# Search over pressure for a target mean nearest-neighbour distance of WMoO6 (P4/mmm)

Calculations with PBEsol in Quantum ESPRESSO 7.5 are used to find the pressure at which the mean nearest-neighbour distance of WMoO6 (P4/mmm) comes to 1.8589 Å, within 0.0020 Å. Calculations can be carried out only at the following settings: 0, 4, 8 and 16 GPa.

A first run was made at 4 GPa, giving 1.8865 Å. Because pressure usually brings the atoms closer together, a value that is too high indicates on which side the next setting should lie. The run is therefore made with 8 GPa. It gives 1.8768 Å. A straight line through the last two runs reaches the target at about 15.4 GPa. The nearest available setting, 16 GPa, was run next and gave 1.8592 Å. As the target is reached within the tolerance, the search is stopped. Three runs were made in all.